Which of 14 crystals of two elements has a transverse speed of sound of 1.928 km/s, within 0.070 km/s? The transverse speed of sound is calculated with PBE+D3(BJ) in VASP, one candidate at a time. The following table lists the mean atomic mass of each candidate, which is already available.

```
candidate    structure  mean atomic mass (u)
InSe         NiAs type                  96.9
InSb       zinc blende                 118.3
ZrTe2        CdI2 type                 115.5
TiS2              Pa-3                  37.3
CsBr         CsCl type                 106.4
AlSb       zinc blende                  74.4
Sc2Te3            R-3m                  94.5
PdPb2           I4/mmm                 173.6
GaSb       zinc blende                  95.7
PtAs2             Pa-3                 115.0
GaAs       zinc blende                  72.3
InP        zinc blende                  72.9
SrO          rock salt                  51.8
TeSe5               C2                  87.1
```

Since earlier results for crystals of two elements mostly pair a higher mean atomic mass with a lower transverse speed of sound, the candidates are chosen accordingly.

We start with Sc2Te3, which gives 2.019 km/s. Being above the target, this calls for a higher mean atomic mass. InSe, at 96.9 u, gives 1.992 km/s. This crystal meets the target of 1.928 km/s within the tolerance, and the search stops.